The question is at which biaxial strain in the (110) plane the minimum direct gap of TiO2 (P4_2/mnm) reaches 1.81 eV, within 0.01 eV. Calculations with LDA in VASP provide the answer. Calculations are available only at -3, -1.5, 0, +1.5 and +3 %, so the search is confined to these settings.

Starting at +3 %, the calculation gives 1.74 eV. With the first run placed at one end of the range of settings and its result too low, the remaining candidates all lay on one side, and the following run, at 0 %, gave 1.81 eV. That result falls within the tolerance, which brought the search to an end.